Objective: find the pressure at which the lattice parameter a of FeNi (CsCl type) reaches 2.826 Å within 0.002 Å. Each run is a PBE calculation in VASP. Runs are available only at the following settings: 0, 2.5, 5 and 7.5 GPa.

The initial calculation at 2.5 GPa yields 2.838 Å. The current result is too high. It is known that pressure usually shortens the lattice parameters. Accordingly, 5 GPa is chosen next. Result: 2.825 Å. The tolerance is met. No further runs are made. Between the calculated points, 2.826 Å would be reached near 4.81 GPa, as obtained by interpolation.